# Target density for Li2CN2 (I4/mmm): scan of biaxial strain in the (001) plane

Calculations with r2SCAN in VASP 6.6.1 determine the biaxial strain in the (001) plane that brings the density of Li2CN2 (I4/mmm) to 1.58 g/cm³ within 0.01 g/cm³. The available settings are limited to -3, -1.5, 0, +1.5 and +3 %.

At -3 % the value is 1.62 g/cm³. The result is too high, and stretching a crystal usually lowers its density. The search therefore continues with 0 %, giving 1.54 g/cm³. A straight line through the last two results points to about -1.5 %. The nearest setting, -1.5 %, gives 1.58 g/cm³. That matches 1.58 g/cm³ within tolerance, and the search stops here, after three runs.